Consider SrS (rock salt). Calculations with HSE06@PBE in GPAW are used to find the pressure at which its band gap equals 3.35 eV, to within 0.01 eV. We start from structures that had already been relaxed with r2SCAN. Runs are available only at 0, 1.5, 3 and 6 GPa, and no intermediate settings may be used.

At 0 GPa, the starting point, the result is 3.55 eV.
The first run sat at the very edge of the available settings, and its value came out too high. That leaves only one direction in which to move, so the next run uses 1.5 GPa. The result is 3.50 eV.
A linear estimate from the last two points puts the target at roughly 6.0 GPa, so the next run is at 6 GPa, the nearest setting we can use. It yields 3.35 eV.
The result lies within the tolerance, and the search for 3.35 eV is complete after three runs.